Tuning the band gap of AlGaSbAs (R3m) by strain along [0001] under uniaxial stress

This search varies the strain along [0001] under uniaxial stress for AlGaSbAs (R3m). The target is a band gap of 0.359 eV, give or take 0.009 eV. The calculations use PBEsol in GPAW 26.7.0. The runs are limited to -2, -1, 0, +1 and +2 %.

First run: at −2 %, the value is 0.474 eV. The first run at an extreme setting gave a value that was too high. This leaves settings on one side only. We therefore try 0 %. The result is 0.414 eV. Drawing a straight line through the last two results gives about +1.8 %. The nearest setting we can use is +2 %. There the value is 0.297 eV. A straight line through the last two runs reaches the target at about +0.9 %. The nearest available setting is +1 %. It gives 0.364 eV. This falls within the tolerance of the target value, 0.359 eV. The search ends after four runs.

The following table collects every run, in order of execution.

| strain (%) | band gap (eV) |
|---|---|
| −2 | 0.474 |
| 0 | 0.414 |
| 2 | 0.297 |
| 1 | 0.364 |